# Finding the share of C replaced by Ge that gives SnC (zinc blende) a chosen mean nearest-neighbour distance

The question here is at which share of C replaced by Ge the mean nearest-neighbour distance of SnC (zinc blende) reaches 2.2441 Å, to within 0.0200 Å. We answer it with r2SCAN calculations in VASP. Only the settings 0, 25, 50, 75 and 100 % are available for runs.

We start at 25 %, which gives 2.2842 Å.

Too high, then, and with one run there is no telling which direction helps. A run at 75 % follows and yields 2.4259 Å.

On a straight line through the two most recent points, the target would be met at about 11 %. The closest available setting, 0 %, gives 2.1874 Å.

The target of 2.2441 Å sits between the values for the adjacent settings 0 % and 25 %, and neither lies within the tolerance. The search therefore stops with no setting found. The best of the two is 25 %, at 2.2842 Å, and linear interpolation suggests the target would be reached at about 15 %.

The table below lists every run described above, in the order they were carried out.

```
share replaced (%)  mean nearest-neighbour distance (Å)
25                                               2.2842
75                                               2.4259
0                                                2.1874
```